It is asked which of 12 crystals that contain titanium has a minimum direct gap of 3.1 eV, within 0.1 eV. The minimum direct gap is calculated with r2SCAN in GPAW 26.7.0 for one candidate at a time.

For each candidate, the formation energy has already been calculated. The values are given below.

| candidate | structure | formation energy (eV/atom) |
|---|---|---|
| ZrHf2TiO8 | P-42m | −3.6386 |
| SrSc2TiO6 | R32 | −3.3495 |
| ZrHf2TiO8 | P2 | −3.6191 |
| ZrTiSn2O6 | Pmm2 | −2.5211 |
| HfTiSi2O8 | P2 | −3.0164 |
| ZrTi3O8 | C222 | −3.3906 |
| ZrTi2Pb3O9 | Pm | −2.5833 |
| TiP2S6 | Fdd2 | −0.7217 |
| TiBN2Cl | I-4m2 | −1.0042 |
| SrTi2PbO6 | I4mm | −2.9737 |
| SrTi2PbO6 | Fm-3m | −2.9675 |
| Lu4Ti3O12 | R-3 | −3.5745 |

The selection makes use of the observation, from earlier results for crystals that contain titanium, that a higher formation energy is mostly accompanied by a smaller minimum direct gap. The first candidate is ZrTi3O8, for which a minimum direct gap of 2.7 eV is obtained. The value is too low. The next candidate is therefore ZrHf2TiO8 (P2), whose formation energy is lower, at −3.6191 eV/atom, and for which 3.5 eV is obtained. A straight line through the last two points meets the target at a formation energy of about −3.5049 eV/atom. The candidate nearest to this among those left is Lu4Ti3O12 (−3.5745 eV/atom), which gives 3.1 eV. This crystal is therefore the one that was sought, and the search ends.